I looked for one of 14 crystals with the cubic Laves structure with a density of 13.416 g/cm³ within 0.400 g/cm³, calculating the candidates one by one with PET-OMAD-S in UPET 0.3.1.

The mean atomic mass of every candidate is already known and is listed below.

| candidate | mean atomic mass (u) |
|---|---|
| TaRu2 | 128 |
| ZrCr2 | 65 |
| Au2Ge | 156 |
| NaZn2 | 51 |
| BaPt2 | 176 |
| Au2Pb | 200 |
| ZrMo2 | 94 |
| ZrW2 | 153 |
| LaIr2 | 174 |
| LaAl2 | 64 |
| CsSb2 | 125 |
| LiPt2 | 132 |
| HfW2 | 182 |
| LaAg2 | 118 |

I chose candidates with one trend in mind: in earlier results for crystals with the cubic Laves structure, those with a higher mean atomic mass tend to have a higher density.

I started with HfW2, which came out at 16.879 g/cm³. Too high, so I moved to a crystal with a lower mean atomic mass, namely ZrW2 (153 u), which gave 13.987 g/cm³. Since the result is above the target, I picked LiPt2, whose mean atomic mass is lower, at 132 u. It came out at 13.322 g/cm³. This crystal fits the target, so no further candidates needed checking.